The aim is to find which of 10 crystals of space group I4/mmm that contain nitrogen has a transverse speed of sound of 5.185 km/s, within 0.070 km/s, calculating one candidate at a time with SevenNet-l3i5 in SevenNet.

The mean atomic mass is already known for each candidate and is listed below.

```
candidate,mean atomic mass (u)
Sc4GaN5,31.96
Sc2InN3,41.13
Zr2HfN3,67.16
Sc2GaN3,33.61
YSc2InN4,43.71
Ti3C2N,30.27
Zr2HfCN2,66.83
Sc4AlN5,27.68
HfCr2CN2,53.75
Sc2AlN3,26.49
```

For crystals of space group I4/mmm that contain nitrogen, earlier results indicate that transverse speed of sound mostly falls where mean atomic mass is higher. The search uses this to pick candidates. The search begins with Zr2HfN3, which gives 3.644 km/s. Since the result is too low, Sc2InN3 is chosen next for its lower mean atomic mass of 41.13 u, and it gives 4.366 km/s. The value lies below the target. A candidate with a lower mean atomic mass is needed. Sc2AlN3, at 26.49 u, gives 5.758 km/s. Joining the last two results by a straight line gives a mean atomic mass of about 32.52 u. Sc4GaN5, with 31.96 u, is nearest among those left and yields 5.172 km/s. Being within the tolerance, this crystal concludes the search.